Screening point defects in crystals that contain germanium for a given substitution energy

Using VASP with r2SCAN, we calculate the substitution energy of one candidate at a time until one of the 8 point defects in crystals that contain germanium comes within 0.1 eV of -0.4 eV. The table below lists the change in volume per atom of each candidate, taken from earlier calculations.

| candidate | crystal structure | defect | change in volume (%) |
|---|---|---|---|
| Si4GeC3 | Amm2 | As-doped, cell of 32 atoms | -1.537 |
| RuGe | P2_13 | Os-doped, cell of 32 atoms | 0.208 |
| Si9Ge | R3m | Bi-doped, cell of 40 atoms | 1.481 |
| CaPd2Ge2 | I4/mmm | Pb-doped, cell of 25 atoms | 3.737 |
| Si4Ge2SnC3 | P3m1 | N-doped, cell of 30 atoms | -0.149 |
| Zn4Si3GeN8 | P1 | O-doped, cell of 32 atoms | 1.641 |
| Cr3Ge2 | P-6m2 | Si-doped, cell of 30 atoms | -0.476 |
| GeSiC2 | P-4m2 | As-doped, cell of 32 atoms | 4.626 |

The search is guided by a trend seen in earlier results for point defects in crystals that contain germanium, where a larger change in volume per atom mostly goes with a higher substitution energy.

For As-doped GeSiC2, our first candidate, the calculation gives 3.5 eV.

Too high. We therefore choose As-doped Si4GeC3, with a smaller change in volume per atom of -1.537 %, and obtain -0.6 eV.

We fell short, so next comes Si-doped Cr3Ge2, whose change in volume per atom of -0.476 % is larger. Its result is -0.4 eV.

That is within the tolerance, so this crystal is the one we wanted.